We search for the biaxial strain in the (0001) plane that brings the density of LaGaO3 (R-3c) to 7.07 g/cm³ within 0.02 g/cm³, using r2SCAN in the unnamed code. The setup permits calculations at -1.2, 0, +1.2 and +2.4 % and at no other settings.

We start at +1.2 % and obtain 7.11 g/cm³. The current result is too high, and stretching a crystal usually lowers its density. The search therefore tries +2.4 % next and obtains 7.00 g/cm³. The available settings do not include one that hits the target. Settings +1.2 % and +2.4 % are adjacent and their results enclose 7.07 g/cm³, but both miss the tolerance. Setting +1.2 % gives the closer value, 7.11 g/cm³. A straight line through the two results crosses the target at about +1.6 %.